Screening crystals that contain calcium for a wanted mean nearest-neighbour distance

Question: which of 10 crystals that contain calcium has a mean nearest-neighbour distance of 2.996 Å, within 0.050 Å? The mean nearest-neighbour distance is calculated for one candidate at a time, with r2SCAN in GPAW. The mean atomic mass, already known, is listed for each candidate:

```
candidate  structure  mean atomic mass (u)
Ca4AlBi         P4mm                    66
Ca2AuN       Heusler                    73
CaAg            Cmcm                    74
CaZn3O4         Amm2                    38
CaZr2PbO6     P4/mmm                    53
CaZn3O4        I-42m                    38
CaH2          rutile                    14
Ca3AsI3        Pm-3m                    82
SrCaTi2O6       Imm2                    32
CaC2            C2/c                    21
```

Among crystals that contain calcium, a higher mean atomic mass mostly goes with a larger mean nearest-neighbour distance, according to earlier results. The choice follows this. First candidate: SrCaTi2O6, with a mean nearest-neighbour distance of 2.033 Å. The result is below target. Next comes Ca2AuN, whose mean atomic mass is higher at 73 u, and it gives 2.909 Å. On a linear estimate, the required mean atomic mass is about 77 u. The nearest remaining crystal, CaAg with 74 u, gives 3.019 Å. This is the crystal that was looked for, so the search stops here.